Finding the strain along [100] under uniaxial stress at which MnGaNi2 (I4/mmm) reaches a target transverse strain

Calculations with PBEsol in the unnamed code are used to find the strain along [100] under uniaxial stress at which the transverse strain of MnGaNi2 (I4/mmm) equals 0.99 % to within 0.10 %. Only the settings -3, -1.5, +1.5 and +3 % were available for the runs.

With +3 % as the first setting, the result is -1.04 %. It is known that a crystal that is stretched in one direction usually shrinks across it. With the present value too low, the next run therefore uses +1.5 %, which yields -0.53 %. The last two runs, joined by a straight line, place the target at about -3.0 %. At -3 %, the nearest setting to that, the result is 1.21 %. Between -3 % and +1.5 % the target must be reached, so a run is made at -1.5 %, giving 0.58 %. Neither of the adjacent settings -3 % and -1.5 % meets the tolerance, although the target of 0.99 % lies between their results. The closest result belongs to -3 %, with 1.21 %. A linear estimate between the two puts the crossing at roughly -2.5 %.

Gathered here, in order of execution, are all the runs discussed in the preceding paragraphs.

```
strain (%)  transverse strain (%)
3                           -1.04
1.5                         -0.53
-3                           1.21
-1.5                         0.58
```